Among 8 crystals that contain carbon, one was sought whose formation energy came to 0.6792 eV/atom, to within 0.0400 eV/atom. The candidates were calculated one by one with RPA@r2SCAN, using VASP. The calculations started from structures that had already been relaxed with r2SCAN+D3(BJ). For every candidate, the mean atomic mass had been known beforehand. The values are given below.

```
candidate	structure	mean atomic mass (u)
CO2	rutile	15
CSO	R3m	20
CS2	rutile	25
SeCO	R3m	36
SiCN2	Pmn2_1	17
TeCO	R3m	52
SiP2C	Pmn2_1	26
Se2C	rutile	57
```

The selection was guided by earlier results for crystals that contain carbon, in which the formation energy was mostly higher where the mean atomic mass was higher. The search began with SeCO, which gave -0.3734 eV/atom. As the value was below the target, Se2C was calculated next, having a higher mean atomic mass, 57 u. It gave 0.6641 eV/atom. This result met the target of 0.6792 eV/atom within the tolerance, so the crystal sought had been identified after two runs.